### Finding a target formation energy within crystals that contain aluminium

The task is to find, among 16 crystals that contain aluminium, a crystal whose formation energy is -1.2188 eV/atom, within 0.0400 eV/atom. Each candidate is calculated in turn with PET-MAD-S 1.6 as implemented in UPET 0.3.1.

For each candidate, the mean nearest-neighbour distance from earlier calculations is given in the table below.

| candidate | structure | mean nearest-neighbour distance (Å) |
|---|---|---|
| AlGa4SbP4 | Cm | 2.388 |
| YAl4Ga3N8 | Pm | 1.920 |
| Ti4AlBiC2 | P-6m2 | 2.341 |
| AlIn3Sb2P2 | Cm | 2.541 |
| Al2In3Ag3 | P-6m2 | 2.854 |
| AlGa2N3 | P3m1 | 1.917 |
| AlGa5Sb5P | Cm | 2.560 |
| YAl2InN4 | Cmmm | 2.223 |
| Al3BAs4 | Amm2 | 2.286 |
| Nb3Al | Fm-3m | 2.831 |
| AlH2F | P4/mmm | 1.711 |
| Li9Al4 | P-1 | 2.690 |
| AlIn3Te4 | Cmcm | 2.842 |
| Al2Ga3InP3N3 | P31m | 2.074 |
| Al2Ga2SbAs3 | C2 | 2.486 |
| YAl3B2N6 | Cm | 1.690 |

For crystals that contain aluminium, earlier results indicate that the formation energy is mostly higher when the mean nearest-neighbour distance is larger. The search makes use of this.

For Al2Ga2SbAs3, the first candidate, the formation energy comes out as -0.4366 eV/atom.

This is too high, so a crystal with a smaller mean nearest-neighbour distance comes next: AlH2F, whose mean nearest-neighbour distance is 1.711 Å. It gives -1.2376 eV/atom.

With this result, the crystal sought has been found, after two runs in total.